Search among 16 crystals of four elements for a maximum zone-centre phonon frequency without LO shift of 682.6 cm⁻¹, within 20.0 cm⁻¹. Method: MACE-MPA-0 in MACE, one candidate per run.

Previously calculated mean nearest-neighbour distances of the candidates are as follows.

```
candidate    structure  mean nearest-neighbour distance (Å)
NbSn2BiO6         Amm2                                 2.05
Ti4Nb2CN5        P-3m1                                 2.15
GaGeSbS4         I-4m2                                 2.51
BaBiAsO6          P312                                 2.01
InNi2AgSb         P3m1                                 2.62
HfTiCd2O6           R3                                 2.04
ScAlGa2O6        P-6m2                                 1.97
NaLaHf2Se6        Amm2                                 2.68
BaMgAsCl        P4/nmm                                 2.70
CoPbSO            Cmcm                                 2.24
BaSn2PbO6           Pm                                 2.19
AlAuPt10P2        Pmmm                                 2.52
ZnIn2GeO6         I4/m                                 1.96
Fe3Co6Si2Ge      P-3m1                                 2.42
Hf2SiGeO8          I-4                                 1.80
HfPtSiP         P4/nmm                                 2.63
```

Guide for the choice: in earlier results on crystals of four elements, those with a larger mean nearest-neighbour distance mostly had a lower maximum zone-centre phonon frequency without LO shift. The first candidate is CoPbSO, with a maximum zone-centre phonon frequency without LO shift of 322.7 cm⁻¹. That is too low. Next comes a crystal with a smaller mean nearest-neighbour distance: ZnIn2GeO6, at 1.96 Å. It gives 819.2 cm⁻¹. By a linear estimate from the last two results, the target lies at about 2.04 Å in mean nearest-neighbour distance. Next is HfTiCd2O6 (2.04 Å): 679.9 cm⁻¹. This crystal satisfies the search for 682.6 cm⁻¹. Total: three runs.